Finding the strain along [1-100] under uniaxial stress that gives AlGa6As7 (R3m) the wanted mean nearest-neighbour distance

The mean nearest-neighbour distance of AlGa6As7 (R3m) should come to 2.4260 Å, within 0.0010 Å. I searched for the strain along [1-100] under uniaxial stress that does this, using PET-OMAD-S in UPET. Keep in mind that the settings are limited to -3, -1.5, 0, +1.5 and +3 %.

I began with a run at 0 %. It came out at 2.4527 Å. The value is too high. From physics, stretching a crystal usually moves its atoms apart. So the next run uses −1.5 %. The result is 2.4393 Å. Drawing a straight line through the last two points gives about −3.0 %. The closest I could run was −3 %, which gave 2.4262 Å. This lies within the tolerance of the target. The search took three runs.